The question is which biaxial strain in the (001) plane brings the mean nearest-neighbour distance of HfMoSi (Pnma) to 2.619 Å within 0.002 Å. It is answered by runs with SevenNet-l3i5 in SevenNet. The available settings are limited to 0, +1.5, +3 and +4.5 %.

The search begins at 0 %, which gives 2.589 Å. So far the value is too low. It is known that stretching a crystal usually moves its atoms apart. This points to +3 % as the next setting. The result is 2.619 Å. This is within the tolerance of the target. The search ends with two runs in total.